### Finding the pressure that gives In3Au2Pd (R3m) a chosen lattice parameter c

The question here is at which pressure the lattice parameter c of In3Au2Pd (R3m) reaches 22.350 Å, within 0.030 Å. We answer it with calculations using PET-OMat-S in UPET. Results can be looked up for the settings 0, 2, 4 and 8 GPa, but not for any intermediate setting.

At 0 GPa, the first run gives 23.005 Å.
At this point the result is too high. It is known that pressure usually shortens the lattice parameters. The search therefore continues with 4 GPa, and the value becomes 22.510 Å.
The step helped but did not reach the target, so we continue in the same direction to 8 GPa. The result is 22.358 Å.
With this result the target of 22.350 Å is met, and the search ends.

The table below lists every run described above, in the order in which it was made.

```
pressure (GPa)	c (Å)
0	23.005
4	22.510
8	22.358
```